# Which of the crystals of two elements has the wanted maximum zone-centre phonon frequency without LO shift

Which of 12 crystals of two elements has a maximum zone-centre phonon frequency without LO shift of 490.84 cm⁻¹, within 20.00 cm⁻¹? The maximum zone-centre phonon frequency without LO shift is calculated for one candidate at a time with BEEF-vdW in VASP 6.6.1. Earlier calculations give the volume per atom of each candidate, as listed below.

| candidate | structure | volume per atom (Å³) |
|---|---|---|
| Pd3Pt | Cu3Au type | 15.7 |
| MnN | zinc blende | 9.8 |
| LaGa2 | I4_1/amd | 24.3 |
| Li2O | antifluorite | 8.3 |
| TaCu2 | P6/mmm | 14.1 |
| TiPd | Pmma | 15.9 |
| CoN | zinc blende | 9.7 |
| TaRh | P4/mmm | 16.0 |
| Cu2Ir | CdI2 type | 13.3 |
| TiCu3 | Cu3Au type | 13.8 |
| TiCu2 | P6/mmm | 13.6 |
| TaPt | P4/mmm | 16.6 |

To decide which candidate to try, we use what is known about crystals of two elements. Earlier results show that those with a larger volume per atom mostly have a lower maximum zone-centre phonon frequency without LO shift.

1. Starting with CoN, we obtain 583.84 cm⁻¹.
2. Too high. Following the rule of thumb, we pick Cu2Ir, with a larger volume per atom of 13.3 Å³. The result is 229.07 cm⁻¹.
3. Linear estimate: a volume per atom of about 10.6 Å³. Nearest candidate left: MnN, with 9.8 Å³. Result: 497.72 cm⁻¹.

This result is within the tolerance, so this is the crystal being sought.